The share of Zn replaced by Cd is sought at which Zn4SeS3 (Cm) has a volume per atom of 20.5 Å³, with a tolerance of 0.3 Å³. Calculations with PBEsol in VASP decide the question. Runs can be performed at 0, 25, 50, 75 and 100 %, and at no other setting.

The first run, at 25 %, gives 21.3 Å³. This is too high. A single run does not show the direction of change, so a second run is made at 0 %, giving 20.0 Å³. The target 20.5 Å³ is bracketed by the results for the adjacent settings 0 % and 25 %, and neither result is within the tolerance. Of the two, 0 % comes closer, at 20.0 Å³. Interpolating linearly, the target would be reached near 10 %.